**Finding the biaxial strain in the (001) plane that gives ZrHfGe2O8 (I-4) a chosen minimum direct gap**

The aim is to find the biaxial strain in the (001) plane at which ZrHfGe2O8 (I-4) has a minimum direct gap of 4.503 eV, within 0.020 eV. The runs use PBEsol in GPAW 26.7.0. Calculations are available only at -3, -2, -1 and 0 %.

The search starts at 0 %. This gives 4.041 eV.

A result that is too low at an extreme setting leaves settings on one side only. The search therefore continued with −1 %. This run gave 4.203 eV.

By a linear estimate, the target lies at about −2.9 %. The run is made at −3 %, the nearest possible setting. It yields 4.489 eV.

The value is within the tolerance of the target, so the search stopped.